This part asks at which biaxial strain in the (001) plane the mean nearest-neighbour distance of ZrTiGe (Cmcm) comes to 2.652 Å, with a tolerance of 0.004 Å. To answer this, calculations were run with PET-MAD-S 1.6 in UPET 0.3.1. Calculations can only be carried out at the following settings: -2.4, -1.2, 0, +1.2 and +2.4 %.

Starting at -2.4 %, the calculated value is 2.636 Å. The current result is too low. From physics it is known that stretching a crystal usually moves its atoms apart. Following this, the next run used -1.2 % and gave 2.654 Å. This result is close enough to the target of 2.652 Å, and the search stops after two runs. If the runs are interpolated, the setting for exactly 2.652 Å comes out as about -1.33 %.